Search for TiCo2Ni (P4/mmm): at what biaxial strain in the (100) plane is the strain normal to the plane equal to 1.5 %, within 0.2 %? Each run is a MACE-MPA-0 calculation in MACE. Runs are available only at -1.6, -0.8, +0.8 and +1.6 %.

Run 1 at +1.6 % gives -1.6 %.

The value so far is too low. Since a crystal that is stretched in a plane usually gets thinner across it, the next setting is -0.8 %. It gives 0.8 %.

By a straight line through the last two results, the target lies near -1.50 %. So the next run is at -1.6 %. It gives 1.5 %.

1.5 % at -1.6 % is close enough to 1.5 %. The search ends after three runs.